The mean nearest-neighbour distance of SiC (R3m) is to reach 1.890 Å within 0.001 Å. The strain along [0001] under uniaxial stress needed is found by calculations with non-SCC DFTB in DFTB+. Calculations can be run at -0.75, 0, +0.75 and +1.5 % and at no other settings.

At 0 % the value is 1.897 Å. The result is too high, and stretching a crystal usually moves its atoms apart. The search therefore continues with -0.75 %, giving 1.890 Å. That matches 1.890 Å within tolerance, and the search stops here, after two runs.